# Finding the biaxial strain in the (0001) plane that gives ZrSnO4 (P-3m1) the density we want

For ZrSnO4 (P-3m1), we look for the biaxial strain in the (0001) plane that brings the density to 5.534 g/cm³, within 0.010 g/cm³. Each run uses PET-OMat-S+D3(BJ) in UPET. The runs are limited to -1.5, -0.75, 0, +0.75 and +1.5 %, and nothing in between.

At 0 %, our first calculation gives 5.476 g/cm³. Right now we are too low. Here the physics helps: stretching a crystal usually lowers its density. That points us to -0.75 %, which gives 5.532 g/cm³. Close enough: the result sits within the tolerance, so the search ends here.